Searching point defects in crystals that contain aluminium for a given maximum gap near the Fermi level

Find which of 8 point defects in crystals that contain aluminium has a maximum gap near the Fermi level within 0.1 eV of 1.7 eV. Each candidate is calculated in turn, using r2SCAN+D3(BJ)-ATM in the unnamed plane-wave code. The following table lists the distance to the site's neighbours for each candidate, taken from earlier calculations.

| candidate | crystal structure | defect | mean distance to neighbours (Å) |
|---|---|---|---|
| AlCdBiTe | R3m | Br-doped, cell of 28 atoms | 2.91 |
| MgAl2O4 | Cmcm | H-doped, cell of 70 atoms | 2.00 |
| Al4Se3S | P3m1 | Zn-doped, cell of 32 atoms | 2.41 |
| Al4SbAsP2 | R3m | Se-doped, cell of 32 atoms | 2.54 |
| AlGaIn2P4 | Cm | 25% Si, −2% biaxial strain in the (001) plane | 2.32 |
| YAlO3 | Pnma | Zn-doped, cell of 40 atoms | 2.01 |
| MgAlInSe4 | I-4 | Si-doped, cell of 56 atoms | 2.29 |
| LaAlO3 | R-3c | Ag-doped, cell of 40 atoms | 2.08 |

Earlier results for point defects in crystals that contain aluminium show that those with a larger distance to the site's neighbours mostly have a smaller maximum gap near the Fermi level. This guides the choice.

First, Si-doped MgAlInSe4: 2.3 eV. The result is too high, so a crystal with a larger distance to the site's neighbours comes next: Zn-doped Al4Se3S, with a distance to the site's neighbours of 2.41 Å. It gives 1.2 eV. From the last two results, a straight line places the target at about 2.36 Å in distance to the site's neighbours. We take AlGaIn2P4 with 25% Si (2.32 Å) and obtain 1.3 eV. Conclusion: the search, which took three runs, did not turn up a suitable crystal. By the guiding rule and the values obtained, the distance to the site's neighbours ought to lie between 2.29 Å and 2.32 Å. No untried candidate is in that range. The result nearest to it came from AlGaIn2P4 with 25% Si, at 1.3 eV.